### Density of HfWN2 (P-6) as a function of share of W replaced by Mo

Runs in SIESTA 5.4.2 with PBEsol are used to find the share of W replaced by Mo at which the density of HfWN2 (P-6) comes to 13.57 g/cm³, to within 0.20 g/cm³. No setting other than 0, 33.3, 66.7 and 100 % can be run.

The search begins at 100 %, which gives 11.04 g/cm³. Since the first run sat at the edge of the available settings and its value was too low, the remaining settings all lie on one side. Of these, 66.7 % is tried next and gives 12.11 g/cm³. A straight line through the two latest points meets the target at roughly 21 %. Next is 33.3 %, the nearest available, giving 13.16 g/cm³. That moved towards the target without reaching it, so the next run goes further, to 0 %. It gives 14.23 g/cm³. The results for 0 % and 33.3 % lie on either side of 13.57 g/cm³. These are adjacent settings, so there is nothing left to try, and neither is within the tolerance. Of the two, 33.3 % comes closer with 13.16 g/cm³. Interpolating linearly gives about 21 % for the target.